Setting the mean nearest-neighbour distance of TiSi2GeO8 (P3m1) by variation of pressure

This entry records a search for the pressure at which TiSi2GeO8 (P3m1) has a mean nearest-neighbour distance of 1.6095 Å, to within 0.0030 Å. All runs use r2SCAN in VASP. The accessible settings are limited to 0, 5, 10, 15 and 20 GPa, and the answer is therefore confined to these values.

The first run, at 5 GPa, gave 1.6422 Å.

Given that pressure usually brings the atoms closer together, a value that is too high indicates on which side the next setting should lie. Accordingly, 15 GPa was chosen and gave 1.6116 Å. The result agrees with the target of 1.6095 Å within the tolerance, so no further runs are needed. The search took two runs.